## Maximum gap near the Fermi level of CuPN2 (I-42d) versus share of N replaced by Ge: search for a target value

For CuPN2 (I-42d), the share of N replaced by Ge giving a maximum gap near the Fermi level of 0.600 eV (within 0.005 eV) is determined by PBEsol calculations in the unnamed plane-wave code. Only the settings 0, 5, 12.5 and 25 % are accessible to the calculations.

We start at 0 % and obtain 1.765 eV.

With the value of the first run too high at the extreme setting, the search can proceed in one direction only. It continues with 12.5 %, giving 0.586 eV.

The results at 0 % and 12.5 % bracket the target. A run at 5 %, between them, gives 0.599 eV.

This lies within the tolerance, and the search is complete.